## Tuning the volume per atom of SiSeS (P1) by share of Si replaced by Sn

Runs with PBEsol in GPAW are used to find the share of Si replaced by Sn at which SiSeS (P1) reaches a volume per atom of 23.579 Å³. A deviation of up to 0.300 Å³ is accepted. Runs are possible only at 0, 25, 50, 75 and 100 %.

The first run, at 50 %, gives 26.386 Å³.

This lies above the target. A second run at 0 % should show which way to go. It yields 23.646 Å³.

This is within the tolerance of the target, 23.579 Å³. The search ends here, after two runs.